**The strain along [100] under uniaxial stress at which RbLiTa2O6 (Pmm2) attains a given minimum direct gap**

The strain along [100] under uniaxial stress is sought at which RbLiTa2O6 (Pmm2) has a minimum direct gap of 2.27 eV, within 0.01 eV, using calculations with PBEsol in Quantum ESPRESSO. Runs could be performed at -1, 0, +1 and +2 % and at no other settings.

At 0 %, the first run yields 2.31 eV. With the value too high and only one run so far, a second run at +1 % is needed. It yields 2.27 eV. This falls within the tolerance, which concludes the search.